**A target maximum zone-centre phonon frequency without LO shift among crystals with the rock-salt structure**

Target: a maximum zone-centre phonon frequency without LO shift of 174.52 cm⁻¹, within 10.00 cm⁻¹. Candidates: 9 crystals with the rock-salt structure. Each is calculated in turn with LDA in Quantum ESPRESSO. Earlier calculations give the bulk modulus of each candidate:

| candidate | bulk modulus (GPa) |
|---|---|
| SrO | 105.02 |
| ZnO | 209.08 |
| CaO | 129.07 |
| MgO | 172.91 |
| LaP | 82.05 |
| NbN | 352.82 |
| HfC | 267.54 |
| SnTe | 50.72 |
| BaO | 86.19 |

The choice is guided by earlier results for crystals with the rock-salt structure: where the bulk modulus is higher, the maximum zone-centre phonon frequency without LO shift is mostly higher as well. SrO comes first. Its maximum zone-centre phonon frequency without LO shift is 218.15 cm⁻¹. The result exceeds the target, so a crystal with a lower bulk modulus follows. LaP, with 82.05 GPa, gives 176.24 cm⁻¹. That matches 174.52 cm⁻¹ within the tolerance. The search stops after two runs.